Matching a target lattice parameter b within a set of crystals of space group C222 that contain phosphorus

Sought: which of 8 crystals of space group C222 that contain phosphorus has a lattice parameter b of 17.61 Å, within 0.05 Å. The lattice parameter b is calculated with LDA in CP2K, one candidate at a time.

Known in advance for all candidates is the mean atomic mass, given in the following table.

```
candidate     mean atomic mass (u)
Al6SbAs4P                    51.19
In6SbAsP4                    84.12
Ga6AsP5                      54.01
AlGaIn4As2P4                 69.14
In6AsP5                      76.56
Al5InP6                      36.30
Al6AsP5                      32.64
Al4Ga2As4PN                  49.34
```

Previous results for crystals of space group C222 that contain phosphorus indicate that a higher mean atomic mass mostly comes with a larger lattice parameter b. Candidates were chosen with this in mind. First candidate: AlGaIn4As2P4. Result: 17.35 Å. Below target, so the next candidate has a higher mean atomic mass: In6AsP5 at 76.56 u, giving 17.61 Å. The target of 17.61 Å is met by this crystal. The search is complete after two runs.